You wanted to know at which biaxial strain in the (100) plane ZrHfTi2O8 (C222) has a minimum direct gap of 2.273 eV, to within 0.004 eV. I ran PBEsol in GPAW 26.7.0 at several settings to find out. For the geometries, I used structures relaxed with r2SCAN. Only -2, -1, 0, +1 and +2 % are available as settings for these runs.

Starting at 0 %, the calculation gave 2.245 eV.

Since the value was too low and a single run gives no direction, I tried −2 % next and got 2.186 eV.

From a linear estimate through the last two runs, the target should be at about +0.9 %. At +1 %, the nearest available setting, the result was 2.263 eV.

Moving further in the same direction, to +2 %, gave 2.272 eV.

Since that falls inside the tolerance, no further runs were needed. In total it took four runs.